MgHgH3F (Amm2): the pressure is sought at which the band gap equals 1.16 eV within 0.01 eV. Runs use HSEsol in the unnamed plane-wave code. The calculations use structures relaxed earlier with PBEsol. Runs are available only at 0, 2, 4 and 8 GPa.

The search begins at 0 GPa, with a result of 0.97 eV. The first run used the setting at one end of the range, and its value came out too low. That leaves only the settings on one side, so 4 GPa is tried next. It gives 1.06 eV. A straight line through the last two runs reaches the target at about 8.4 GPa. The nearest available setting, 8 GPa, gives 1.16 eV. The target was 1.16 eV. This result is within tolerance, and the search stops here.